At which strain along [0001] under uniaxial stress does the band gap of BP (wurtzite) come to 2.321 eV, within 0.030 eV? We answer this with GFN1-xTB calculations in tblite 0.8.0. The available settings are 0, +1, +2 and +3 %. No others can be used.

First run: at 0 %, the value is 2.570 eV. An extreme setting was tried first. The value there is too high. Only one direction is left open. Setting +2 % is run next. It yields 2.309 eV. This is close enough. The search is complete after two runs.